Here is our question. At which thickness of a hydrogen-capped film with (001) faces does the minimum direct gap of Sn (diamond) reach 0.9 eV, within 0.1 eV? We answer it with LDA calculations in SIESTA. Keep in mind that only a few settings are available. They are 4.9, 6.5, 8.2 and 9.8 Å.

First we try 4.9 Å. We obtain 1.7 eV. The first run sat at one end of the range of settings, and its result came out too high. That leaves settings on one side only. The next run, at 8.2 Å, gives 0.9 eV. The result is close enough to the target of 0.9 eV. We can stop the search now.